Following the mean nearest-neighbour distance of TaAu3Te2S2 (Cmm2) as the biaxial strain in the (010) plane changes, up to the target value

Using MACE-MPA-0 in MACE, we look for the biaxial strain in the (010) plane that brings the mean nearest-neighbour distance of TaAu3Te2S2 (Cmm2) to 2.501 Å, within 0.001 Å. Keep in mind, though, that runs are possible at -2.4, -1.6, -0.8 and 0 % and nowhere in between.

We start at 0 %, which gives 2.504 Å.

The value so far is too high, and since stretching a crystal usually moves its atoms apart, the next setting to try is −1.6 %, which gives 2.498 Å.

A straight line through the last two runs reaches the target at about −0.80 %. The nearest setting we can use is −0.8 %, and it gives 2.501 Å.

That is close enough, and with three runs made the search is finished.